Task: find the biaxial strain in the (100) plane at which the minimum direct gap of BaCaTi2O6 (Pmm2) reaches 2.4 eV within 0.1 eV, using PBEsol+U calculations in VASP 6.6.1. Before these calculations, the structures were relaxed using HSE06. The calculations can be run at -2.4, -1.2, 0, +1.2 and +2.4 % and at no other setting.

First, at 0 %, the result is 2.8 eV. Too high, but which way to go is not yet known. At +1.2 %: 3.0 eV. Drawing a straight line through the last two results gives roughly -2.4 %. The closest setting, -2.4 %, yields 2.4 eV. This lies within the tolerance. Done after three runs.

The table below gathers these runs in sequence.

```json
[
  {"strain (%)": 0, "minimum direct gap (eV)": 2.8},
  {"strain (%)": 1.2, "minimum direct gap (eV)": 3.0},
  {"strain (%)": -2.4, "minimum direct gap (eV)": 2.4}
]
```